## The Fermi velocity of MnGaNiPt (F-43m) as a function of pressure

Calculations with r2SCAN, run in VASP, were set up to find the pressure at which the Fermi velocity of MnGaNiPt (F-43m) reached 5.31 ×10⁵ m/s, give or take 0.01 ×10⁵ m/s. The calculations started from structures that had already been relaxed with PBEsol. Only a fixed set of settings was available for the simulations: 0, 4, 8 and 12 GPa.

The search began at 0 GPa, which gave 5.07 ×10⁵ m/s.
The first run had used the setting at one end of the range, and its value came out too low. That left only settings on one side, so the next run used 4 GPa, which gave 5.16 ×10⁵ m/s.
According to a linear estimate from the last two points, the target lay at about 10.7 GPa. The run at 12 GPa, the nearest setting, gave 5.31 ×10⁵ m/s.
The value was within the tolerance of the target, which ended the search after three runs.